Selecting a crystal by minimum direct gap from among crystals of two elements

The aim is to find, among 12 crystals of two elements, one with a minimum direct gap of 4.551 eV within 0.100 eV. Candidates are calculated one by one using HSE06 in the unnamed plane-wave code. All structures were first relaxed with r2SCAN and then used unchanged in the calculations.

For all candidates, the mean atomic mass is available in advance:

```
candidate,mean atomic mass (u)
Pb3O4 (Pbam),98
Ta2O5 (I4/mmm),63
HfS2 (Pca2_1),81
ZnO (rock salt),41
Sc2O3 (R-3),28
WO3 (P6/mmm),58
ZnO (P6_3mc),41
TiO2 (C2/m),27
Al2Ru (Fddd),52
BaO (rock salt),77
MgO (P4_2/mnm),20
Nb2Se5 (Pbam),83
```

For crystals of two elements, earlier calculations indicate that a smaller minimum direct gap mostly accompanies a higher mean atomic mass. The candidates are ranked accordingly.

We begin with Al2Ru, which gives 1.720 eV. The last result is short of the target, so the search moves to TiO2, which has a lower mean atomic mass (27 u). It returns 4.582 eV. The value is close enough to 4.551 eV, so this is the crystal required.